### Screening crystals that contain silver for a given elastic constant C44

Using PBE in VASP 6.6.1, the elastic constant C44 is calculated for candidates from a set of 14 crystals that contain silver, one after another, until one reaches 55.33 GPa within 3.00 GPa.

The table below lists the formation energy of each candidate, taken from earlier calculations.

```
candidate    structure  formation energy (eV/atom)
NaTiAgWO6           R3                     -2.0787
AgPt3       Cu3Au type                      0.0264
ScInAg2        Heusler                     -0.3131
LiAgO           P4/mmm                     -0.9298
Ag2F         CdI2 type                     -0.7097
Ni2AgSn        Heusler                     -0.0570
LiAg2Sn        Heusler                     -0.2334
NbAg3S4          P-43m                     -0.5014
Ag3Br2Cl         P-3m1                     -0.4043
Cs2AgSbBr6       Fm-3m                     -1.1793
Rb3K3Ag2O2       P-4m2                     -0.5668
LiAgCl2           P3m1                     -1.1590
AgCl         rock salt                     -0.4437
LiMg2Ag        Heusler                     -0.2182
```

Among crystals that contain silver, a higher formation energy has mostly gone with a higher elastic constant C44 in earlier results, and the search makes use of this.

The first calculation is made for Ag3Br2Cl and yields 8.37 GPa. This is too low, so the next candidate should have a higher formation energy: AgPt3, with 0.0264 eV/atom. It gives 82.31 GPa. A linear estimate from the last two results suggests a formation energy of roughly -0.1308 eV/atom. The closest remaining candidate is Ni2AgSn (-0.0570 eV/atom), which yields 69.91 GPa. This is too high, so the next candidate should have a lower formation energy: ScInAg2, with -0.3131 eV/atom. It gives 57.35 GPa. This is close enough to the target of 55.33 GPa, and the search among the crystals ends here.